### Thickness of a film with (11-20) faces as a control parameter for the surface energy of KNbS2 (P6_3/mmc)

At which thickness of a film with (11-20) faces does KNbS2 (P6_3/mmc) reach a surface energy of 1.013 J/m², within 0.020 J/m²? We determine this by PBEsol calculations with GPAW 26.7.0. In this protocol, the allowed settings are fixed to 3.4, 5.1, 6.8 and 8.5 Å. Intermediate settings cannot be run.

The starting point is 6.8 Å, with a result of 1.112 J/m². That is too high. With one run we cannot tell which way to go, so a second run is made at 8.5 Å. It gives 1.148 J/m². The last step took us further from the target. Going to the other side, at 5.1 Å, gives 1.009 J/m². Since this value is within the tolerance, we stop here, after three runs.